The aim of this search is the biaxial strain in the (001) plane that brings the volume per atom of Ti6AlNi (Pm-3) to 15.219 Å³ within 0.020 Å³. All runs use PET-OMAD-S in UPET. I have set up calculations at -1, -0.5, 0, +0.5 and +1 % only. Settings between these values are not possible.

My first calculation was at -1 %. The result is 15.022 Å³. The value so far was too low. Since stretching a crystal usually gives it more volume, I moved to 0 %, on the side this points to, and obtained 15.213 Å³. This meets the target within the tolerance, so I concluded the search after two runs.